The question is which of 9 crystals that contain oxygen has an elastic constant C12 of 70 GPa, within 6 GPa. We calculate the elastic constant C12 for one candidate at a time, with PET-MAD-S 1.6 in UPET. The table below lists the volume per atom of each candidate, known from earlier calculations.

```
candidate         volume per atom (Å³)
In2CdO4 (spinel)                  13.9
GaPO4 (I-4)                       14.8
ZnSiO3 (R3c)                       8.4
Mg4Bi2O9 (P-3c1)                  11.5
Sc2TaVO8 (I-4)                    10.7
MoO3 (ReO3 type)                  13.6
TaWO4 (I-4m2)                     11.4
MgGeO3 (R-3)                       9.7
SiO2 (Fd-3m)                      16.9
```

Previous results for crystals that contain oxygen suggest a rule we can use here: a larger volume per atom mostly comes with a lower elastic constant C12. We pick candidates accordingly. Run 1: TaWO4, which gives 113 GPa. Too high. The next candidate should have a larger volume per atom, so we take MoO3, whose volume per atom is 13.6 Å³. Result: 50 GPa. We are below the target and go to a smaller volume per atom: the calculation for Mg4Bi2O9, with a volume per atom of 11.5 Å³, yields 100 GPa. The search ends here without a match. The results so far and the rule that guided the search indicate that the wanted crystal should have a volume per atom between 11.5 Å³ and 13.6 Å³, but none of the untried candidates falls in that range. The closest result came from MoO3, with 50 GPa. In all, three runs were made.